A worked search: density across crystals that contain chlorine

We have 14 crystals that contain chlorine and want one whose density is 5.900 g/cm³, give or take 0.200 g/cm³. The density is calculated with UPET 0.3.1 at the PET-MAD-S 1.6 level, one crystal at a time. Before we start, here is the mean atomic mass of each candidate, which is known in advance.

| candidate | mean atomic mass (u) |
|---|---|
| Ta2Cl (C2/m) | 132 |
| CaSnNCl (R3m) | 52 |
| KAgCl2 (P-3m1) | 54 |
| TlPbCl3 (Pnma) | 104 |
| RbKWCl6 (F-43m) | 58 |
| Hg2PCl (P3m1) | 117 |
| NaScNCl (R3m) | 29 |
| La2BiClF2 (P4mm) | 93 |
| Cs2InAgCl2F4 (I4/mmm) | 64 |
| Ag4Br3Cl (P-43m) | 88 |
| CaH2CClO3 (C2/m) | 17 |
| LuYCl2F4 (I4/mmm) | 51 |
| LiCuBrCl (P3m1) | 46 |
| Ag2AuAsCl6 (Fm-3m) | 70 |

In earlier results for crystals that contain chlorine, the mean atomic mass and the density mostly rise together, with a higher mean atomic mass going with a higher density. This tells us which candidate to pick. The first candidate is RbKWCl6. Its density comes out as 3.647 g/cm³. We are below the target, so we go to Ag4Br3Cl, whose mean atomic mass is higher at 88 u. This gives 4.961 g/cm³. The last two results define a straight line that reaches the target at a mean atomic mass of about 109 u. TlPbCl3, with 104 u, is the closest of the remaining crystals, and it gives 5.773 g/cm³. That falls within the tolerance, so the search among the crystals is complete.